Among 14 films that contain tungsten, which has a density of states near the Fermi level of 0.825 states/eV per atom, within 0.020 states/eV per atom? We calculate the density of states near the Fermi level for one candidate after another with r2SCAN in the unnamed code.

For each candidate, the mean nearest-neighbour distance from earlier calculations is:

```json
[
  {"candidate": "Ta8W(100)", "crystal structure": "I4/mmm", "film": "19.6 Å", "mean nearest-neighbour distance (Å)": 2.779},
  {"candidate": "WSiGe(100)", "crystal structure": "I4mm", "film": "9.8 Å", "mean nearest-neighbour distance (Å)": 2.591},
  {"candidate": "WMoSi4(100)", "crystal structure": "Cmmm", "film": "6.7 Å", "mean nearest-neighbour distance (Å)": 2.538},
  {"candidate": "YWO4(010)", "crystal structure": "Cmmm", "film": "13.8 Å", "mean nearest-neighbour distance (Å)": 1.998},
  {"candidate": "NbW8(100)", "crystal structure": "I4/mmm", "film": "9.5 Å", "mean nearest-neighbour distance (Å)": 2.651},
  {"candidate": "TaW3Mo(010)", "crystal structure": "Fmm2", "film": "9.0 Å", "mean nearest-neighbour distance (Å)": 2.705},
  {"candidate": "W2Si3Ge(010)", "crystal structure": "Amm2", "film": "4.6 Å", "mean nearest-neighbour distance (Å)": 2.535},
  {"candidate": "W2B(101)", "crystal structure": "I4/mcm", "film": "7.2 Å", "mean nearest-neighbour distance (Å)": 2.285},
  {"candidate": "TaW(010)", "crystal structure": "Cmmm", "film": "13.9 Å", "mean nearest-neighbour distance (Å)": 2.746},
  {"candidate": "V4W3(101)", "crystal structure": "I4/mmm", "film": "9.1 Å", "mean nearest-neighbour distance (Å)": 2.544},
  {"candidate": "Ta5W4Mo(101)", "crystal structure": "P4/mmm", "film": "12.6 Å", "mean nearest-neighbour distance (Å)": 2.704},
  {"candidate": "V3Al2WC2(11-20)", "crystal structure": "P3m1", "film": "5.8 Å", "mean nearest-neighbour distance (Å)": 2.133},
  {"candidate": "TiWSi2(010)", "crystal structure": "–", "film": "8 Å, W at the surface", "mean nearest-neighbour distance (Å)": 2.635},
  {"candidate": "ZrWC2(11-20)", "crystal structure": "P-6m2", "film": "4.6 Å", "mean nearest-neighbour distance (Å)": 2.045}
]
```

For films that contain tungsten, earlier results indicate that the density of states near the Fermi level is mostly higher where the mean nearest-neighbour distance is larger. The choice of candidates follows this trend.

We begin with WSiGe(100) and obtain 0.546 states/eV per atom. The result falls short of the target. We therefore choose Ta8W(100), whose mean nearest-neighbour distance is larger (2.779 Å), and obtain 0.910 states/eV per atom. From the last two results, a linear estimate gives a mean nearest-neighbour distance of roughly 2.735 Å. Among the candidates left, TaW(010) is nearest with 2.746 Å. The result is 0.824 states/eV per atom. The condition is satisfied, and the search is complete after three runs.